We look among 10 crystals that contain hafnium for one with a shear modulus of 74.3 GPa, within 4.0 GPa. The shear modulus is calculated for one candidate at a time, with PET-OMat-S in UPET.

Earlier calculations provide the following values of formation energy.

```
candidate          formation energy (eV/atom)
HfPdRuSi2 (I-4m2)                       −0.70
HfTa2C3 (C2/m)                          −0.80
Hf2CoNi3Si4 (Cm)                        −0.74
HfV3Si3Ge (Pm)                          −0.40
ZrHfTi2Si8 (Amm2)                       −0.57
Hf2Ta3CN4 (Cm)                          −1.21
Hf2VN3 (P2_1/m)                         −1.53
HfTiTa2Si4 (Pmmm)                       −0.35
HfV2WN2 (P4mm)                          −0.75
HfTiC2 (P4/mmm)                         −0.87
```

In earlier results for crystals that contain hafnium, a lower shear modulus mostly comes with a higher formation energy. Candidates are chosen with this in mind.

1. The search begins with HfTiTa2Si4, which gives 58.4 GPa.
2. Below the target, the search moves to a lower formation energy and takes ZrHfTi2Si8 (−0.57 eV/atom). This gives 87.0 GPa.
3. A linear estimate from the last two results points to a formation energy near −0.47 eV/atom. The closest remaining candidate is HfV3Si3Ge (−0.40 eV/atom). Its result is 74.6 GPa.

It meets the target within the tolerance. The search ends after three runs.